Take 15 crystals that contain selenium. We look for a Debye temperature of 138.1 K, with a tolerance of 7.0 K. We calculate one crystal after another with PET-OMat-S in UPET 0.3.1. Before any run, we have the mean atomic mass of each candidate. It is listed below.

| candidate | mean atomic mass (u) |
|---|---|
| HgPbSeS (P4/mmm) | 130 |
| Mg7PbTe2Se6 (Amm2) | 69 |
| TlSe (I4/mcm) | 142 |
| Ni6SbSe2 (I4mm) | 70 |
| Ni2SeS (R3m) | 57 |
| Pb3SeS2 (P2/m) | 127 |
| HgCdSe2 (P3m1) | 118 |
| Zn5Te2Se2S (Cm) | 77 |
| SrLi4Se2I2 (P4/mmm) | 59 |
| Cd5Hg3Se4S4 (R3m) | 100 |
| Pb4TeSe2S (Pmmm) | 143 |
| Hg5Te4Se (R3m) | 159 |
| Al2GaCd3As3Se3 (Cm) | 77 |
| ZnInAsSe (R3m) | 84 |
| MgCuAgSiSe4 (I-4) | 67 |

Among crystals that contain selenium, earlier results link the two properties. A higher mean atomic mass mostly comes with a lower Debye temperature. That guides the next choice.

We start with Ni2SeS. The result is 375.3 K. That is too high. So we want a crystal whose mean atomic mass is higher. We take Hg5Te4Se, with a mean atomic mass of 159 u. It gives 139.2 K. This meets 138.1 K within the tolerance. So the search has found its crystal.